With r2SCAN+D3(BJ) in the unnamed code, 10 crystals that contain sulfur are calculated one at a time until a bulk modulus within 1.00 GPa of 78.25 GPa is found. Values of volume per atom from earlier calculations are given for all candidates in the table below.

| candidate | volume per atom (Å³) |
|---|---|
| Sn2Te3S (Fmm2) | 34.17 |
| Hf3Se5S (Cm) | 24.80 |
| Zr3Se5S (Cm) | 25.10 |
| BiSbSe2S (P2/m) | 27.08 |
| ZrHf2TeSeS4 (Cm) | 25.02 |
| WMoSe3S (P3m1) | 19.81 |
| Hg3SeS2 (Imm2) | 26.73 |
| WMoSe3S (Pmn2_1) | 19.86 |
| LiCuS (half-Heusler) | 13.71 |
| Ga2SeS (Cm) | 23.04 |

Among crystals that contain sulfur, earlier calculations indicate that a larger volume per atom usually goes with a lower bulk modulus, and the search is guided accordingly. First to be calculated is Ga2SeS, with 32.98 GPa. Since the value lies below the target, LiCuS is chosen for its smaller volume per atom of 13.71 Å³. Its result is 77.93 GPa. This crystal meets the target of 78.25 GPa, which concludes the search after two runs.